A screen of crystals of space group Pm-3m by Debye temperature

Which of 10 crystals of space group Pm-3m has a Debye temperature of 912.83 K, within 20.00 K? The Debye temperature is calculated with MACE-MPA-0 in MACE, one candidate at a time.

The table below lists each candidate with its mean atomic mass, which is known in advance.

| candidate | mean atomic mass (u) |
|---|---|
| Eu3CdO4 | 79.0 |
| Sc3AlN4 | 27.2 |
| Pb4TeS3 | 131.6 |
| Pb4Se3S | 137.2 |
| SnPb3O | 151.3 |
| Pb4Te3S | 155.5 |
| AlCo3C | 43.2 |
| Sn4Se3S | 93.0 |
| Ge4Se3S | 69.9 |
| ZrHf3N4 | 85.3 |

For crystals of space group Pm-3m, previous results suggest a simple guide: where the mean atomic mass is higher, the Debye temperature is mostly lower. The candidates are picked with this in mind.

1. First calculated is SnPb3O, and the result is 151.94 K.
2. Since the result lies below the target, we turn to a crystal with a lower mean atomic mass. This is Sc3AlN4, at 27.2 u, and it gives 918.03 K.

The search ends with this crystal, after two runs.